The question for this entry: at which share of Zr replaced by Pd does the density of states near the Fermi level of ZrCu (CsCl type) reach 0.740 states/eV per atom, within 0.030 states/eV per atom? We answer it with r2SCAN calculations in VASP 6.6.1. Keep in mind that the geometries were taken from a PBEsol relaxation done beforehand. Calculations can be done at 0, 25, 50 and 75 %, and at no other setting.

The first run, at 75 %, gives 0.402 states/eV per atom. Because the first run already used an extreme setting and its value was too low, the search can only move in one direction. We tried 25 % next, which gives 0.838 states/eV per atom.

The target lies between the results at 25 % and 75 %, so the next run is at 50 %, between the two. It gives 0.743 states/eV per atom. Target reached: 50 % gives 0.743 states/eV per atom, close enough to 0.740 states/eV per atom.